Effect of pressure on the minimum direct gap of MoN2 (P6_3/mmc)

At which pressure does the minimum direct gap of MoN2 (P6_3/mmc) reach 1.27 eV, within 0.01 eV? Calculations with BLYP in SIESTA 5.4.2 answer this. The structures used here come from an earlier relaxation with r2SCAN. Values are available at 0, 5, 10, 15 and 20 GPa. Other settings have no entries.

Run 1 is at 20 GPa. The result is 1.39 eV.

The first result, from an end setting, was too high. Settings on one side are all that is left. We try 10 GPa next. The result is 1.31 eV.

A straight line through the last two runs reaches the target at about 5.0 GPa. The nearest available setting is 5 GPa. It gives 1.27 eV.

The result is within the tolerance, so no further run is needed.